Goal: a mean nearest-neighbour distance of 2.1017 Å for BaSrHfTiO6 (F-43m), within 0.0030 Å, by choosing the pressure. Method: PBEsol, run in Quantum ESPRESSO. Only the settings 0, 5, 10, 15 and 20 GPa are open to us.

We begin at 20 GPa. The result is 2.0857 Å.

At this point the value is too low. A known fact helps here: pressure usually brings the atoms closer together. It points the search toward 15 GPa. The value for 15 GPa is 2.1000 Å.

The target was 2.1017 Å. This result lies within the tolerance, so we stop after two runs.